## Matching a wanted ionisation energy among films with (110) faces

This search runs through 11 films with (110) faces, one r2SCAN calculation in VASP at a time, until an ionisation energy of 4.14 eV, within 0.10 eV, turns up.

The table below shows the band gap of every candidate, taken from earlier calculations.

```
candidate,crystal structure,film,band gap (eV)
GeO2(110),rutile,15.6 Å,2.2
NbN(110),I4_1md,7.1 Å,0.2
Ge(110),Ia-3,"4.9 Å, H-capped",1.7
GaAs(110),zinc blende,8.0 Å,1.3
Li3ICl2(110),I4/mmm,5.5 Å,5.9
ZnCdO2(110),P4/mmm,4.5 Å,0.4
LiInO2(110),I4_1/amd,4.6 Å,1.4
Cs2PtH3F3(110),Fmm2,6.2 Å,3.1
ZnSnAs2(110),I-42d,10.3 Å,0.6
Mg2SeS(110),P4/mmm,10.6 Å,3.1
TlI(110),CsCl type,8.9 Å,2.1
```

Earlier data on films with (110) faces suggest that the band gap and the ionisation energy rise together: a larger band gap mostly comes with a higher ionisation energy. The choice of candidates follows this.

The search starts with ZnSnAs2(110). Its ionisation energy is 5.09 eV.

To bring the value down, we try NbN(110), with a band gap of 0.2 eV, which is smaller. It returns 2.76 eV.

A straight line through the last two results puts the target at a band gap of about 0.4 eV. Of the remaining candidates, ZnCdO2(110) comes nearest with 0.4 eV, and it gives 4.74 eV.

The search rule and the data collected over three runs agree on where to look: a band gap between 0.2 eV and 0.4 eV. The list of untried candidates, however, holds nothing in that interval, and the search ends there. Of all the crystals tested, ZnCdO2(110) comes closest, with 4.74 eV.